## Finding a wanted elastic constant C33 among crystals that contain silver

Among 14 crystals that contain silver, I look for one with an elastic constant C33 of 226.80 GPa, allowing 5.00 GPa either way. Each candidate is calculated separately with r2SCAN in VASP.

The table shows the volume per atom of the candidates, taken from earlier calculations.

```
candidate   structure  volume per atom (Å³)
AgGaS2          I-42d                21.488
AgGaS2           P3m1                18.845
AlCd2AgSe4      I-42m                26.697
InAgSe2         I-42d                28.072
GaAgSe2         I-42d                24.855
CrAgS2            R3m                18.286
BeAg2SnS4       I-42m                21.116
BeAg2PbS4       I-42m                21.834
AlAgS2           P3m1                18.291
AlAgHg2Te4      I-42m                33.045
AgO          P4_2/mmc                14.516
GaAgHg2S4       I-42m                23.770
GaAgHg2Se4      I-42m                27.218
Ba2AgSbO6        I4/m                14.590
```

I choose the next candidate using a trend from earlier results: in crystals that contain silver, a larger volume per atom mostly comes with a lower elastic constant C33.

I begin the search with GaAgHg2Se4 and obtain an elastic constant C33 of 62.74 GPa. To bring the value up, I go to a crystal with a smaller volume per atom: Ba2AgSbO6 (14.590 Å³). It gives 123.52 GPa. Too low, so the next candidate should have a smaller volume per atom. I pick AgO, with 14.516 Å³, which gives 226.37 GPa. This candidate is the one I wanted, found after three runs.